**Finding the biaxial strain in the (001) plane that gives SiS2 (I-42d) the wanted volume per atom**

Our goal here: a volume per atom of 21.408 Å³ for SiS2 (I-42d), within 0.040 Å³, by choosing the right biaxial strain in the (001) plane. All runs are done with PBEsol in Quantum ESPRESSO 7.5. You can pick from -4.5, -3, -1.5 and 0 %, and no other settings are possible for the runs.

Starting at 0 %, we obtain 21.690 Å³.

We know that stretching a crystal usually gives it more volume. With the current value too high, that points towards -1.5 %, and the run there gives 21.398 Å³.

This is within the tolerance of the target, so the search stops here.